Which of 8 films with (110) faces that contain antimony has a maximum atomic spin moment of 1.713 μB, within 0.100 μB? Calculations with PBEsol in VASP 6.6.1, one candidate at a time, can find out. Each candidate's mean nearest-neighbour distance has been calculated before, and the values are listed below.

```
candidate,crystal structure,film,mean nearest-neighbour distance (Å)
HoSb(110),rock salt,4.3 Å,3.0171
DyNiSb(110),half-Heusler,4.4 Å,2.5310
TiZnFe2Sb2(110),–,"8 Å, Zn at the surface",2.3977
MnNiSb(110),half-Heusler,10.3 Å,2.4715
MnPtSb(110),half-Heusler,4.3 Å,2.5390
MnNi2Sb(110),Heusler,6.3 Å,2.5202
MnCo2Sb(110),Heusler,6.3 Å,2.4629
ScTiFe2Sb2(110),–,"8 Å, Sc at the surface",2.4760
```

Among films with (110) faces that contain antimony, a larger mean nearest-neighbour distance has mostly gone together with a larger maximum atomic spin moment in earlier results, and that pattern guides the search. The search starts with ScTiFe2Sb2(110), which gives 1.119 μB. Below the target, then. Next in line is MnPtSb(110), chosen for its larger mean nearest-neighbour distance of 2.5390 Å, and it gives 3.921 μB. Too high, then. Next is MnNi2Sb(110), whose mean nearest-neighbour distance of 2.5202 Å is smaller, and it yields 3.769 μB. After three runs, the search ends without a match. Judging by the results so far and the rule that steered the search, the crystal being sought should have a mean nearest-neighbour distance between 2.4760 Å and 2.5202 Å, yet none of the untried candidates falls in that range. The nearest result came from ScTiFe2Sb2(110), at 1.119 μB.